# Targeting a given estimated Vickers hardness within crystals that contain gallium

Which of 9 crystals that contain gallium reaches an estimated Vickers hardness of 5.5 GPa, to within 0.1 GPa? Candidates are calculated in turn with PET-OMat-S in UPET. For each candidate, the formation energy is known from earlier calculations and appears in the following table.

| candidate | formation energy (eV/atom) |
|---|---|
| Ga2In3Sb4As (Imm2) | -0.127 |
| Ga2InSbAs2 (I-4m2) | -0.215 |
| Ga7As5P2 (R3m) | -0.349 |
| AlGaInSb3 (Cc) | -0.125 |
| Al4Ga2Sb3P3 (Pm) | -0.270 |
| Ga5SbAs3P (R3m) | -0.278 |
| Ga3InSb4 (P-43m) | -0.122 |
| Al2Ga2Sb3P (Cmm2) | -0.194 |
| GaInAsP (Pmm2) | -0.277 |

For crystals that contain gallium, earlier results link a higher formation energy with a lower estimated Vickers hardness in most cases, which indicates where to look next. The search opens with Ga3InSb4, at 3.7 GPa. The value is too low, which points to a lower formation energy. The next candidate, GaInAsP at -0.277 eV/atom, gives 5.1 GPa. The next candidate, Ga5SbAs3P, has a lower formation energy of -0.278 eV/atom, chosen because the last result was too low. Its result is 5.6 GPa. The search therefore ends here, with this crystal as the one sought.